The biaxial strain in the (001) plane is to be found at which ZrO2 (Pca2_1) has a density of 5.979 g/cm³, within 0.008 g/cm³. Calculations are done with rigid-ion Morse in LAMMPS 22 Jul 2025. Runs can be performed at the following settings only: -1, -0.5, 0, +0.5 and +1 %.

At -0.5 %, the first result is 6.018 g/cm³.

The value so far is too high. Since stretching a crystal usually lowers its density, +0.5 % was run next. It gave 5.935 g/cm³.

A linear estimate from the last two runs puts the target near -0.03 %. The closest setting available is 0 %, which gives 5.976 g/cm³.

With this, the target of 5.979 g/cm³ is matched within the tolerance. The search ends here.